The aim is to find, among 10 crystals of four elements, a crystal whose effective electron mass is 0.227 mₑ to within 0.010 mₑ. Candidates are calculated one after another using PBEsol+D3(BJ) in VASP. Values of the band gap, known from earlier calculations, are listed for all candidates below.

<table>
<tr><th>candidate</th><th>band gap (eV)</th></tr>
<tr><td>Al2In4As5P (P3m1)</td><td>0.460</td></tr>
<tr><td>Cd4TeSe2S (P-42m)</td><td>0.486</td></tr>
<tr><td>SiGeSn2O8 (Immm)</td><td>1.492</td></tr>
<tr><td>LaBi2ClO4 (P4/mmm)</td><td>1.106</td></tr>
<tr><td>Al2In2SbAs3 (Pm)</td><td>0.484</td></tr>
<tr><td>Mg3ZnSn2O8 (R-3m)</td><td>1.237</td></tr>
<tr><td>Mg3ZnSi2O8 (R-3m)</td><td>3.765</td></tr>
<tr><td>MgCdHgTe3 (P3m1)</td><td>0.383</td></tr>
<tr><td>MgIn4CdO8 (F-43m)</td><td>1.460</td></tr>
<tr><td>Mg3ZnGe2O8 (R-3m)</td><td>2.251</td></tr>
</table>

Among crystals of four elements, a larger band gap has in earlier results mostly gone together with a larger effective electron mass. The search makes use of this tendency.

Calculation begins with Al2In4As5P, which gives 0.046 mₑ.

The result is too low, so a crystal with a larger band gap is taken next: SiGeSn2O8, with a band gap of 1.492 eV. It gives 0.233 mₑ.

This crystal therefore meets the requirement, and the search concludes after two runs.